SiC (wurtzite): finding the biaxial strain in the (0001) plane that gives a target volume per atom

The question addressed by these r2SCAN calculations in the unnamed code is at which biaxial strain in the (0001) plane the volume per atom of SiC (wurtzite) equals 10.493 Å³, within a tolerance of 0.030 Å³. Only the settings -1.5, -0.75, 0, +0.75 and +1.5 % were available for the runs.

We start at 0 %, where the calculation yields 10.337 Å³. At this point the result is too low. It is known that stretching a crystal usually gives it more volume. This points the search toward +1.5 %, where the value is 10.623 Å³. According to a straight line through the previous two runs, the target lies at about +0.82 %. At +0.75 %, the setting closest to this, the calculation gives 10.479 Å³. Since this falls within the tolerance, the search is finished.